The goal is to find, among 9 crystals of four elements, one with a shear modulus of 12.56 GPa to within 2.00 GPa. We compute the shear modulus candidate by candidate, using SevenNet-0 in SevenNet.

Here is the volume per atom for every candidate, taken from earlier calculations:

| candidate | volume per atom (Å³) |
|---|---|
| La2ScFeO6 (P-6m2) | 15.0 |
| TiNbAl2Ru4 (P4/mmm) | 14.5 |
| Cd6TeSeS4 (P3m1) | 28.4 |
| Zn2SnPbAs4 (Ama2) | 27.3 |
| CrInCN (P4/mmm) | 11.7 |
| BaFe2AsP (I4mm) | 19.1 |
| Y2TiNiO6 (P2_1/c) | 11.5 |
| Sr2CoNiO5 (P4/mmm) | 12.8 |
| TiMo2Si2C5 (R3m) | 11.8 |

Because earlier results for crystals of four elements show a larger volume per atom mostly paired with a lower shear modulus, the volume per atom guides which candidate to try.

First up is Y2TiNiO6, at 67.54 GPa. The result exceeds the target, and the search turns to a larger volume per atom. The choice is Zn2SnPbAs4, at 27.3 Å³, which yields 12.24 GPa. Here we have it: this crystal is the one we wanted.